Finding a crystal with a wanted longitudinal speed of sound among crystals of space group Cm

Which of these 9 crystals of space group Cm reaches a longitudinal speed of sound of 5.9 km/s, to within 0.1 km/s? To find out, we run GFN1-xTB calculations in tblite, one crystal after another.

From earlier calculations, the volume per atom of every candidate is already known:

```
candidate    volume per atom (Å³)
Al5As2P3                   21.433
Si5Ge5PbC                  21.938
ScGa4InN6                  12.603
In5AsP4                    26.863
AlB3P2N2                   10.490
Ga4InAs2P3                 23.345
Ga4In2As3P3                23.762
AlGa6As5N2                 19.992
Ge3Sn                      26.125
```

For crystals of space group Cm, earlier calculations suggest that as volume per atom rises, longitudinal speed of sound tends to fall. The choice of the next candidate follows this trend.

Our first calculation is for Al5As2P3, with a result of 6.3 km/s. We need to come down, so we try Ga4InAs2P3, whose volume per atom of 23.345 Å³ is larger. The calculation gives 5.0 km/s. Going by a straight line through the last two points, the target should sit at a volume per atom of about 22.021 Å³. The best match still available is Si5Ge5PbC, with 21.938 Å³. Its result is 5.4 km/s. The search ends here without a match. Based on the results so far and the rule that guided the search, the wanted crystal should have a volume per atom between 21.433 Å³ and 21.938 Å³, but none of the untried candidates falls in that range. The closest result came from Al5As2P3, at 6.3 km/s.